Among 14 crystals of space group Fm-3m, we seek one whose minimum direct gap is 2.34 eV within 0.10 eV, calculating candidates one by one with mBJ in VASP. All structures were first relaxed with PBEsol and then used for these calculations.

The search can draw on the mean atomic mass, which is known for every candidate:

| candidate | mean atomic mass (u) |
|---|---|
| TiSiPb2O6 | 58.6 |
| Ca6HfO8 | 36.5 |
| ZrSnPb2O6 | 72.0 |
| Sr2MgSO6 | 32.8 |
| Cs2LiIrC6N6 | 38.8 |
| TiSnPb2O6 | 67.7 |
| Ca6TiO8 | 27.8 |
| K2AgBiI6 | 115.6 |
| Ba2ZnMoO6 | 53.2 |
| YTaGe2O6 | 51.1 |
| Ca6SnO8 | 32.5 |
| Ca6ZrO8 | 30.6 |
| BaSrTi2O6 | 41.7 |
| Ba2ZnWO6 | 62.0 |

The choice is guided by earlier results for crystals of space group Fm-3m: in these, a higher mean atomic mass mostly comes with a smaller minimum direct gap. The search opens with TiSnPb2O6, at 3.23 eV. The value is too high, which points to a higher mean atomic mass. The next candidate, ZrSnPb2O6 at 72.0 u, gives 3.70 eV. The step to ZrSnPb2O6 led away from the target, against the rule of thumb, so the mean atomic mass cannot be the whole story. The search carries on. The next candidate, K2AgBiI6, has a higher mean atomic mass of 115.6 u, chosen because the last result was too high. Its result is 2.31 eV. This crystal meets the target of 2.34 eV, so the search ends after three runs.